Calculations with PBEsol in CP2K 2026.2 were used to determine the strain along [001] under uniaxial stress at which TiSi (Cmmm) attains a volume per atom of 14.20 Å³, within 0.01 Å³. Only the settings -3, -2, -1 and 0 % are accessible in the present set of runs.

Starting from -1 %, we obtain 14.17 Å³.

At this stage the result was too low. It is known that stretching a crystal usually gives it more volume, so 0 % was chosen next, giving 14.20 Å³. This lies within the tolerance, and the search for 14.20 Å³ ended after two runs.